Adjusting strain along [010] under uniaxial stress to set the volume per atom of AgAu2Sn (Pmm2)

For AgAu2Sn (Pmm2), the strain along [010] under uniaxial stress giving a volume per atom of 19.644 Å³, within 0.004 Å³, was sought. The runs used PET-OMat-S in UPET. Runs were available for 0, +1.2, +2.4 and +3.6 %, and only for these.

A first run was made at 0 %. It gave 19.612 Å³. It is known that stretching a crystal usually gives it more volume. With the value too low, +2.4 % was chosen next and gave 19.660 Å³. A linear estimate from the last two runs put the target at about +1.6 %. The run was made at +1.2 %, the closest setting available, and gave 19.642 Å³. The result lay within the tolerance of the target, so no further runs were made.